Finding the thickness of a film with (11-20) faces that gives ZrWC2 (P-6m2) a chosen mean nearest-neighbour distance

We want to find the thickness of a film with (11-20) faces at which ZrWC2 (P-6m2) has a mean nearest-neighbour distance of 2.1079 Å, give or take 0.0030 Å. To do so, we run calculations with PBEsol in the unnamed plane-wave code. Only the following settings can be computed: 4.6, 6.1, 7.6 and 9.1 Å.

The search opens at 6.1 Å, with a result of 2.0787 Å.
This falls short of the target. One result alone cannot tell us the direction to go, so we try 9.1 Å next and get 2.1252 Å.
The target is now enclosed by the results at 6.1 Å and 9.1 Å. The next step is 7.6 Å, between them, which yields 2.1094 Å.
This result is within the tolerance, which brings the search to an end.